The pressure that gives ZrIr2MoSi2 (Pmc2_1) a chosen lattice parameter b

The target is a lattice parameter b of 7.2117 Å for ZrIr2MoSi2 (Pmc2_1), within 0.0030 Å. The setting to vary is pressure. Each run uses PBEsol in Quantum ESPRESSO 7.5. The settings at which a calculation may be performed are restricted to 0, 2, 4 and 8 GPa.

At 0 GPa, the first run yields 7.2435 Å. So far the result was too high. It is known that pressure usually shortens the lattice parameters. That pointed to 2 GPa as the next setting. The run gave 7.2277 Å.

A linear estimate puts the target near 4.0 GPa. The nearest setting available is 4 GPa. There the result is 7.2126 Å. The target is met within the tolerance. That ends the search after three runs.

The table below lists every run. The runs appear in the order in which they were made.

| pressure (GPa) | b (Å) |
|---|---|
| 0 | 7.2435 |
| 2 | 7.2277 |
| 4 | 7.2126 |